The aim is to find the pressure at which In7Au4Sb (Amm2) attains a lattice parameter a of 4.5711 Å (tolerance 0.0040 Å). Calculations with PBEsol in GPAW are used to answer this. Results can be obtained at 0, 1, 2, 3 and 4 GPa. Intermediate or additional settings are not available.

A first calculation is made at 0 GPa, with the result 4.6421 Å. At this stage the result is too high. It is known that pressure usually shortens the lattice parameters. The search therefore moves to 1 GPa, where the value is 4.6224 Å. From the last two runs, a linear estimate puts the target at approximately 3.6 GPa. The nearest setting that can be used is 4 GPa, which gives 4.5686 Å. This lies within the tolerance, and the search ends here.